Task: find which of 14 crystals that contain sulfur has a density of 4.44 g/cm³, within 0.10 g/cm³. The density is calculated for one candidate at a time with PBEsol in VASP 6.6.1.

The mean atomic mass is available for all candidates beforehand:

```
candidate           mean atomic mass (u)
TlAgS2 (P-4m2)                     94.09
MoS2 (P-3m1)                       53.36
SrLi2SnS4 (I-42m)                  43.56
TiSeS (P3m1)                       52.97
PbS (WC type)                     119.63
Ca2PtS3 (Cmmm)                     61.90
BeS (CsCl type)                    20.54
RuS3 (P2_1/m)                      49.31
MgPb2S3 (P3m1)                     89.15
BaS (zinc blende)                  84.70
NaLiZnS2 (P3m1)                    31.89
K2S (antifluorite)                 36.75
ZnS (Cmcm)                         48.72
BaS (WC type)                      84.70
```

Earlier results for crystals that contain sulfur indicate that those with a higher mean atomic mass mostly have a higher density, and the search uses this.

1. The search starts with BeS, whose density comes out as 2.82 g/cm³.
2. Next, with a higher mean atomic mass: TiSeS (52.97 u), giving 4.46 g/cm³.

The search stops here, since this crystal matches 4.44 g/cm³.